Here the candidates are 12 crystals that contain lanthanum, and the target is a mean nearest-neighbour distance of 1.99 Å within 0.03 Å. We compute it with PET-MAD-S 1.6 in UPET for one crystal at a time.

As a guide we use the mean atomic mass, known for all candidates and listed below.

| candidate | structure | mean atomic mass (u) |
|---|---|---|
| LaYN2 | P4/mmm | 64 |
| La3SiI5 | P-1 | 120 |
| LaLuAl2O6 | R32 | 46 |
| La2Al3Ga3Pd4 | P6/mmm | 83 |
| La2CdS4 | I-42d | 74 |
| LaYNi2S6 | P4/mmm | 54 |
| BaLaAg4 | F-43m | 118 |
| LaAu2Si2 | I4/mmm | 118 |
| LaAg3B2 | P6/mmm | 81 |
| LaZn2 | Imma | 90 |
| LaRu2Si2 | I4/mmm | 79 |
| LaSiGe | P2/c | 80 |

Previous results for crystals that contain lanthanum indicate that the mean nearest-neighbour distance is mostly larger when the mean atomic mass is higher. That helps us choose among the candidates.

Our first candidate, La2CdS4, gives 2.73 Å.

The value exceeds the target, so LaLuAl2O6, with a lower mean atomic mass of 46 u, comes next and gives 1.98 Å.

This is the crystal that meets the target of 1.99 Å, so the search is complete.